The task is to find one of 15 crystals that contain indium whose mean nearest-neighbour distance is 2.7332 Å, within 0.0400 Å. The mean nearest-neighbour distance is obtained from calculations with PW91 in SIESTA, made for a single candidate at a time.

Each candidate's mean atomic mass is known beforehand, as the following table shows.

| candidate | structure | mean atomic mass (u) |
|---|---|---|
| In2TeN | R-3m | 92.8 |
| InCuO | Cmme | 64.8 |
| AlGaIn2N4 | I-4 | 47.8 |
| TaInSe2 | P-6m2 | 113.4 |
| Zr2InC | P6_3/mmc | 77.3 |
| InB2N3 | P3m1 | 29.7 |
| InAu | P4/mmm | 155.9 |
| AlIn4As5 | I-4 | 86.1 |
| InPd | CsCl type | 110.6 |
| Mg5In | R32 | 39.4 |
| AlIn4Sb5 | I-4 | 109.5 |
| In3BiAsP | Pm | 109.9 |
| AlInBi2 | Amm2 | 139.9 |
| GaInO3 | P6_3/mmc | 46.5 |
| Al2GaInSbAs3 | P2_1 | 73.1 |

Earlier results for crystals that contain indium show that those with a higher mean atomic mass mostly have a larger mean nearest-neighbour distance as well, and this guides the choice among the candidates. A first calculation, for Al2GaInSbAs3, gives 2.5423 Å. Since the result falls short of the target, we turn to a higher mean atomic mass and take AlIn4As5, with 86.1 u, which gives 2.5912 Å. A straight line through the last two results puts the target at a mean atomic mass of about 123.9 u. Of the candidates left, TaInSe2 comes nearest, with 113.4 u, and it gives 2.7385 Å. This meets the target 2.7332 Å within the tolerance, and the search among the crystals concludes after three runs.